## Searching crystals of four elements for a chosen effective electron mass

Candidate by candidate, PBE+D3 calculations in SIESTA test 16 crystals of four elements for an effective electron mass within 0.020 mₑ of 0.291 mₑ.

Earlier work has calculated the minimum direct gap for all candidates. The table lists them.

\begin{tabular}{lr}
\hline
candidate & minimum direct gap (eV) \\
\hline
Mg2CdHg2S5 (I-4m2) & 1.1 \\
Ga3In5Se5S3 (Pm) & 0.5 \\
Al2GaInO6 (R3) & 2.8 \\
Lu2AlGaO6 (R3) & 4.2 \\
Cd5HgSe4S2 (P3m1) & 0.4 \\
Ba3In2Se3O3 (Imm2) & 0.4 \\
CsLiZnF4 (P4/mmm) & 5.0 \\
Al8Te3Se3S2 (Pm) & 1.0 \\
Mg3CdI2N2 (Cmm2) & 1.0 \\
K2SnPbBr6 (P4/mmm) & 0.9 \\
BaCaCl2F2 (R3m) & 6.0 \\
Ba3In2S3O3 (Imm2) & 0.9 \\
Be3Cd4Te6Se (Cm) & 1.4 \\
KNaH2O2 (Pm) & 2.9 \\
SrCaSn2O6 (Fm-3m) & 0.8 \\
Cs2LiBiBr6 (Fm-3m) & 3.1 \\
\hline
\end{tabular}

Among crystals of four elements, a larger minimum direct gap mostly goes with a larger effective electron mass, according to earlier results. The search uses this to pick its next candidate.

The search starts with SrCaSn2O6. Its effective electron mass is 0.163 mₑ. Too low. We turn to Al2GaInO6, whose minimum direct gap is larger at 2.8 eV, and obtain 0.296 mₑ. With that, the search finds its crystal and ends.